# Searching crystals that contain silicon for a given estimated Vickers hardness

Which of these 10 crystals that contain silicon reaches an estimated Vickers hardness of 7.3 GPa, to within 0.2 GPa? Candidates were calculated one by one, MACE-MPA-0 in MACE 0.3.16. Known formation energies from earlier calculations, per candidate:

| candidate | structure | formation energy (eV/atom) |
|---|---|---|
| Si5Ge3Sn2 | R3m | 0.076 |
| Si3Sn3N8 | Cc | -0.412 |
| Si4GeC5 | I-4 | -0.145 |
| Si2Ge3Sn2C | Pmm2 | 0.236 |
| Si3Ge2Sn2C3 | P3m1 | 0.403 |
| Si8Ge3C5 | I-4m2 | 0.224 |
| Si2SnN4 | P2_1/m | -0.648 |
| Si5Sn3 | R3m | 0.141 |
| Si14GeC | Pm | 0.107 |
| Si8Ge3Sn | P3m1 | 0.061 |

Among crystals that contain silicon, a higher formation energy has mostly gone with a lower estimated Vickers hardness in earlier results, so the search uses that.

First candidate: Si5Sn3, with an estimated Vickers hardness of 3.9 GPa. Too low. Moving to a lower formation energy, I ran Si4GeC5 (formation energy -0.145 eV/atom) and got 22.7 GPa. A linear estimate through the last two runs gives about 0.089 eV/atom in formation energy. The closest candidate not yet run is Si5Ge3Sn2, at 0.076 eV/atom. It gives 4.8 GPa. A straight line through the last two results puts the target at a formation energy of about 0.045 eV/atom. The closest remaining candidate is Si8Ge3Sn (0.061 eV/atom), which gives 6.2 GPa. Nothing found. Going by the data collected and the rule the search follows, the window for formation energy is -0.145 eV/atom to 0.061 eV/atom, and no remaining candidate sits inside it. The nearest value came from Si8Ge3Sn: 6.2 GPa.